**Search over pressure for a prescribed density in HfTe2 (CdI2 type)**

Target: a density of 9.82 g/cm³ (tolerance 0.07 g/cm³) for HfTe2 (CdI2 type), adjusted through the pressure. Method: PBE+D3(BJ), VASP. The computed settings are restricted to 0, 2, 4, 6 and 8 GPa.

The first run, at 0 GPa, gives 8.42 g/cm³. The value obtained so far is too low, and pressure raises the density. The search therefore moved to 2 GPa, where the result is 8.86 g/cm³. A linear estimate based on the last two runs gives about 6.4 GPa. Of the available settings, 6 GPa is closest. It yields 9.51 g/cm³. The last two results, connected by a straight line, meet the target at about 7.9 GPa. At 8 GPa, the closest available setting, the result is 9.78 g/cm³. The result agrees with the target of 9.82 g/cm³ within the tolerance, so no further runs were made.